This search fixes the biaxial strain in the (11-20) plane for which Al3GaO6 (R3) reaches a band gap of 4.937 eV, give or take 0.020 eV. Calculations: PBEsol, Quantum ESPRESSO. The setup allows runs at -1.5, -0.75, 0, +0.75 and +1.5 % and at no other settings.

We begin with 0 %, which yields 4.781 eV. Below target, direction unknown. Second run at +1.5 %: 4.537 eV. Drawing a straight line through the last two points puts the target near -0.96 %. At -0.75 %, the nearest option, we obtain 4.859 eV. We fit a straight line to the last two runs, which hits the target near -1.30 %. The run at -1.5 %, closest to that, gives 4.929 eV. That lies close enough to 4.937 eV, and the search ends after four runs.

The following table collects the runs above in chronological order.

| strain (%) | band gap (eV) |
|---|---|
| 0 | 4.781 |
| 1.5 | 4.537 |
| -0.75 | 4.859 |
| -1.5 | 4.929 |